For Ge3Sn (P6_3mc), the density should reach 5.08 g/cm³, give or take 0.01 g/cm³. The setting varied is the strain along [0001] under uniaxial stress, and each run uses PBE in GPAW. Runs are available only at the following settings: -3, -1.5, 0, +1.5 and +3 %.

A first run at 0 % yields 5.20 g/cm³.
Going to +3 % is the natural next step, because the value is too high and stretching a crystal usually lowers its density. The run at +3 % gives 5.09 g/cm³.
The result lies within the tolerance, and the search is finished.